Searching crystals of three elements for a chosen elastic constant C13

This example shows how to search 10 crystals of three elements for an elastic constant C13 of 56.6 GPa, to within 2.0 GPa, by calculating the elastic constant C13 of one candidate at a time with LDA in CP2K 2026.2. The table below lists the volume per atom of each candidate, taken from earlier calculations.

| candidate | volume per atom (Å³) |
|---|---|
| YInN2 (P4/mmm) | 13.3 |
| GaInP2 (P3m1) | 22.3 |
| Ga4AsP3 (I-42m) | 20.3 |
| Ga7AsP6 (R3m) | 20.1 |
| AlInAs2 (P-4m2) | 24.8 |
| In3Br2Cl (P-6m2) | 30.8 |
| BiSb3S6 (R3m) | 23.1 |
| PbTiO3 (P4mm) | 12.1 |
| In4AsP3 (I-42m) | 25.5 |
| Hg2TeSe (R3m) | 31.0 |

Among crystals of three elements, a larger volume per atom has mostly gone with a lower elastic constant C13 in earlier results, and this helps us decide what to try next.

The search starts with BiSb3S6, for which we obtain 29.3 GPa.

That is too low, so we pick a crystal with a smaller volume per atom: YInN2, whose volume per atom is 13.3 Å³. It gives 104.9 GPa.

Using a linear estimate from the last two results, the target should lie at a volume per atom of about 19.6 Å³. The nearest candidate left is Ga7AsP6, at 20.1 Å³, which gives 41.1 GPa.

Let us take stock after three runs. The results and the rule we followed both point to volume per atom between 13.3 Å³ and 20.1 Å³ for the crystal we are looking for. Unfortunately, no untried candidate lies in that window, and so we stop. For the record, Ga7AsP6 came closest, with 41.1 GPa.